### Determination of the biaxial strain in the (11-20) plane required for a target mean nearest-neighbour distance in WO3 (P6/mmm)

The aim was to identify the biaxial strain in the (11-20) plane at which WO3 (P6/mmm) has a mean nearest-neighbour distance of 1.885 Å, within 0.001 Å. To this end, HSE06 calculations were carried out with VASP. Runs can be performed only at the settings -1, 0, +1 and +2 %, and no intermediate values are accessible.

The first calculation, performed at 0 %, yielded 1.896 Å. The value obtained so far was too high. Since stretching a crystal usually moves its atoms apart, the search moved to -1 %, which gave 1.885 Å. The target of 1.885 Å is thus met within the tolerance, and the search was concluded after two runs.